The aim is to find the strain along [100] under uniaxial stress that brings the transverse strain of SiGeSn2O8 (Pmmm) to 0.25 %, within 0.06 %. Each run is a MACE-MPA-0 calculation in MACE. For reference, the available settings are -1.6, -0.8, +0.8 and +1.6 %, and no others.

A first run is made at +1.6 %. The result is -0.58 %. It is known that a crystal that is stretched in one direction usually shrinks across it. With the current value too low, the next setting to try is -0.8 %, which yields 0.29 %. With 0.29 % at -0.8 %, the target is met.